I am searching for the biaxial strain in the (0001) plane that brings the minimum direct gap of GaInSeS (P3m1) to 2.2 eV, within 0.1 eV. Each run is a GLLB-SC calculation in GPAW. Before these runs, the structures were relaxed with PBE+D3(BJ). For this, I am restricted to runs at -3, -1.5, 0, +1.5 and +3 %.

Run 1 at 0 %: 1.4 eV. That falls short of the target. I needed a second point to see the direction and took -3 %: 2.2 eV. That matches 2.2 eV within tolerance. Done.